# Biaxial strain in the (001) plane and the volume per atom of BaSrTi2O6 (Pm)

We search for the biaxial strain in the (001) plane that brings the volume per atom of BaSrTi2O6 (Pm) to 13.01 Å³ within 0.01 Å³, using PBE in VASP. The setup permits calculations at -1.2, 0, +1.2 and +2.4 % and at no other settings.

Starting at 0 %, the result is 12.92 Å³. The current result is too low, and stretching a crystal usually gives it more volume. The search therefore tries +2.4 % next and obtains 13.16 Å³. From the last two runs, a linear estimate gives about +0.9 %. The closest setting is +1.2 %, and it gives 13.01 Å³. This lies within the tolerance around the target of 13.01 Å³, so the search stops after three runs.